For KScRu2O6 (P4/mmm), we looked for the pressure at which the lattice parameter a was 3.900 Å, give or take 0.005 Å. We ran AM05 in VASP 6.6.1 at one setting after another. We could only run calculations at 0, 3, 6 and 12 GPa, so we limited the search to these settings.

At 0 GPa, the first calculation gave 3.909 Å.

We were too high at this stage. Since pressure usually shortens the lattice parameters, we moved to 3 GPa, on the side that should correct this. That run gave 3.886 Å.

The results for 0 GPa and 3 GPa lay on either side of the target of 3.900 Å, but each was outside the tolerance. Because 0 GPa and 3 GPa were adjacent settings, the search stopped here. The nearest result came from 0 GPa, at 3.909 Å. Interpolating linearly, we found that the target would be met at about 1.2 GPa.